The question is at which share of Mg replaced by Cd the volume per atom of MgAg (CsCl type) reaches 18.449 Å³, within 0.040 Å³. This can be answered with calculations using PET-MAD-S 1.6 in UPET. Only the following settings can be run: 0, 33.3, 66.7 and 100 %.

Starting at 0 %, the calculation gives 17.971 Å³. The first run used a setting at one end of the range, and its value came out too low. That leaves only the settings on one side, so the next run uses 66.7 %. It gives 18.459 Å³. That counts as a match for the target, and the search is finished after two runs.